### Finding the wanted longitudinal speed of sound among crystals that contain indium

Using PET-OMAD-S in UPET, we calculate the longitudinal speed of sound of 10 crystals that contain indium one at a time until one lies within 0.10 km/s of 5.05 km/s.

Below, the candidates are listed with their known mean atomic mass.

```
candidate         structure  mean atomic mass (u)
LiIn2Ir             Heusler                   107
Al5In3Sb2As2P4           Cm                    62
InCd2AgSe4            I-42m                    95
Y2Sc6AlInN10             P1                    36
AlGaIn4P6                P1                    62
InPt2           cubic Laves                   168
InAg6Sn              P4/mmm                   110
YAlIn2N4                 Pm                    50
InAg6Pb              P4/mmm                   121
LiIn3As2Se2           P-4m2                    82
```

Earlier results for crystals that contain indium show that those with a higher mean atomic mass mostly have a lower longitudinal speed of sound. This guides the choice of the next candidate.

Starting with LiIn3As2Se2, we get 3.58 km/s. Since the value is below the target, the next choice is YAlIn2N4, whose mean atomic mass is lower at 50 u. The result is 5.94 km/s. The result exceeds the target. We pick a crystal with a higher mean atomic mass, Al5In3Sb2As2P4 at 62 u, and obtain 4.98 km/s. This is the crystal the search was looking for.